A target volume per atom among crystals of space group Cm

The aim is to find, among 11 crystals of space group Cm, one whose volume per atom comes to 25.6 Å³, within 0.6 Å³. I ran vdW-DF-cx in SIESTA for one candidate at a time. Each candidate is listed below with its mean atomic mass, known in advance.

| candidate | mean atomic mass (u) |
|---|---|
| Lu2AlGaO6 | 54.26 |
| InB2N3 | 29.74 |
| W2SeS3 | 90.47 |
| TaW3TeS7 | 90.37 |
| Al8Sb3As5 | 59.73 |
| Zr2Hf2CN3 | 74.18 |
| TaNb3N4O4 | 48.31 |
| Sc2SiGeO7 | 27.51 |
| YBi2SbS6 | 82.10 |
| MgZn5O6 | 37.27 |
| Cd3TeSeS | 95.98 |

In my earlier results for crystals of space group Cm, those with a higher mean atomic mass mostly also have a larger volume per atom. I used this to guide the choice, but only within crystals of space group Cm.

The search began with Cd3TeSeS, which gave a volume per atom of 29.4 Å³.

Since the result was too high, the next candidate needed a lower mean atomic mass. I chose YBi2SbS6, with 82.10 u, and got 25.3 Å³.

Since this result is within the tolerance, I stopped here. This is the crystal the search was for.